The aim is to find the biaxial strain in the (001) plane at which the volume per atom of PdPtSi2 (Pmn2_1) comes to 15.3 Å³, within 0.1 Å³. Calculations with PBE in CP2K 2026.2 are used for this. Only the settings -3, -2, -1 and 0 % are available for runs.

At -1 %, the first calculation yields 15.1 Å³. It is known that stretching a crystal usually gives it more volume. With the current value too low, this points to 0 % as the next setting, which gives 15.3 Å³. Since this is within the tolerance, the search is closed, having taken two runs in total.